We want the volume per atom of SiSn (zinc blende) to equal 25.07 Å³, within 0.30 Å³. The setting we vary is the share of Sn replaced by Ge. Each run is a PET-OMat-S calculation in UPET 0.3.1. Keep in mind that only a few settings are available. They are 0, 25, 50, 75 and 100 %.

Our starting point is 75 %. There the calculation gives 23.39 Å³. This value is too low. One run does not tell us which way to go. So we make a second run at 25 %, which gives 26.38 Å³. Draw a straight line through the last two runs. It reaches the target at about 47 %. The nearest available setting is 50 %, which gives 24.86 Å³. The result is close enough to the target of 25.07 Å³. We can stop the search now.